The question is which biaxial strain in the (100) plane gives Co3NiSi8 (C2/m) a density of 4.85 g/cm³, to within 0.01 g/cm³. I answered it with PET-OMat-S calculations in UPET. Runs are only available at 0, +0.8, +1.6 and +2.4 %.

At 0 % the result is 4.96 g/cm³. So far the result is too high. Because stretching a crystal usually lowers its density, the setting moves to +0.8 %, which gives 4.91 g/cm³. A linear estimate from the last two runs points to about +1.76 %, so I ran the nearest setting, +1.6 %: 4.85 g/cm³. This is within the tolerance, and the search is done.